At which biaxial strain in the (001) plane does the mean nearest-neighbour distance of PtS (P4_2/mmc) come to 2.2982 Å, to within 0.0006 Å? Calculations with PBEsol in VASP 6.6.1 are used to answer this. Calculations are available only at the following settings: -3, -2, -1 and 0 %.

Starting at 0 %, the value obtained is 2.3060 Å. So far the result is too high. It is known that stretching a crystal usually moves its atoms apart. The search therefore moves to -1 %, which yields 2.3017 Å. A straight line through the last two runs reaches the target at about -1.8 %. The nearest available setting is -2 %, which gives 2.2978 Å. This value meets the target of 2.2982 Å within the tolerance, which concludes the search.